**Screening crystals of space group C2/m for a particular shear modulus**

Which of 9 crystals of space group C2/m has a shear modulus of 12.12 GPa, within 0.70 GPa? The shear modulus is calculated with rev-vdW-DF2 in CP2K 2026.2, one candidate at a time.

For each candidate, the mean nearest-neighbour distance is already known from previous calculations:

| candidate | mean nearest-neighbour distance (Å) |
|---|---|
| CdPbS2 | 2.747 |
| PtMoSe4 | 2.557 |
| PtMoS4 | 2.420 |
| PbSe | 2.865 |
| PtReS4 | 2.397 |
| PtSnSe3S | 2.533 |
| GeSeS | 2.506 |
| InSe | 2.718 |
| TiSnSe4 | 2.625 |

Previous results for crystals of space group C2/m reveal that the mean nearest-neighbour distance and the shear modulus tend to move in opposite directions, those with a larger mean nearest-neighbour distance mostly having a lower shear modulus. This helps to narrow the search.

1. Beginning with PtSnSe3S, the shear modulus is found to be 23.94 GPa.
2. Since the value is too high, the next candidate should have a larger mean nearest-neighbour distance. CdPbS2, with 2.747 Å, gives 27.35 GPa.
3. Despite its mean nearest-neighbour distance, CdPbS2 leaves the value further from the target than before. The guide is imperfect, and the search goes on from here. With the value above the target, PbSe is chosen for its larger mean nearest-neighbour distance of 2.865 Å. Its result is 12.59 GPa.

This is the crystal the search was meant to find, and it took three runs to reach it.